For Ba3Ti2SnO9 (Cmmm), we look for the biaxial strain in the (010) plane that brings the minimum direct gap to 2.44 eV, within 0.01 eV. The runs are done with PBEsol in VASP. Runs can only be done at -0.75, 0, +0.75 and +1.5 %. Nothing in between is available.

We start at 0 % and obtain 2.39 eV. This is too low, and a single run does not show which way to go. A second run at -0.75 % gives 2.43 eV. The target of 2.44 eV is met within the tolerance, and the search finishes after two runs.